At which share of Ir replaced by Rh does the net spin moment per atom of Co3Ir (P-6m2) come to 1.438 μB, within 0.006 μB? Calculations with PBE in VASP 6.6.1 answer the question. The data set contains runs at 0, 33.3, 66.7 and 100 % only.

Starting at 33.3 %, the calculation gives 1.361 μB. That is too low, and one run does not show which way to go, so a second run follows at 66.7 %. It gives 1.410 μB. From a linear estimate through the last two points, the target lies near 86 %. We take 100 %, the nearest setting, and get 1.436 μB. The result is close enough to the target, and no further run is needed.